Goal: the thickness of a film with (110) faces at which NiRu (P4/mmm) has a density of states near the Fermi level of 1.53 states/eV per atom, within 0.01 states/eV per atom. Calculations with PW91 in FLEUR. Before these runs, each structure was relaxed with PBE. Only 5.5, 9.2, 12.8 and 16.5 Å are available as settings.

First run at 9.2 Å: 1.59 states/eV per atom. Too high, and the direction is not yet known, so a second run at 12.8 Å: 1.57 states/eV per atom. Still short of the target. Continuing to 16.5 Å gives 1.53 states/eV per atom. The target of 1.53 states/eV per atom is met within tolerance, so the search stops here.